### Finding the biaxial strain in the (001) plane that gives GaAs (zinc blende) a chosen mean nearest-neighbour distance

At which biaxial strain in the (001) plane does the mean nearest-neighbour distance of GaAs (zinc blende) reach 2.475 Å, to within 0.001 Å? We answer this with GFN1-xTB calculations in tblite 0.8.0. We can run the calculations at -3, -2, -1 and 0 %, and at no other settings.

Starting at -2 %, we get 2.484 Å. Because stretching a crystal usually moves its atoms apart, a value that is too high calls for -3 % next. This run gives 2.475 Å. That is within the tolerance, which ends the search after two runs.